For GaN (wurtzite), the mean nearest-neighbour distance depends on the pressure. The aim is to find the setting that gives 1.9147 Å within a tolerance of 0.0020 Å, and AM05 calculations in VASP 6.6.1 are used for this. Only a limited set of settings is available for the calculations, namely 0, 3, 6, 9 and 12 GPa.

First, the calculation is carried out at 6 GPa. The result is 1.9242 Å. It is known that pressure usually brings the atoms closer together. With the current value too high, the setting is therefore moved to 9 GPa, and 1.9155 Å is obtained. The target of 1.9147 Å is thus met within the tolerance, and the search is complete after two runs.